The share of P replaced by As at which In4SbP3 (I-42m) has a density of 5.468 g/cm³ (tolerance 0.030 g/cm³) is determined from a series of PBEsol calculations with VASP 6.6.1. Calculations are available only at 0, 33.3, 66.7 and 100 %.

The search begins at 0 % with a result of 5.094 g/cm³. Run 1 was placed at a boundary setting and returned a value below the target. All remaining candidates lie on one side of it. The next run, at 66.7 %, returned 5.455 g/cm³. This meets the target within the tolerance. No further runs were made.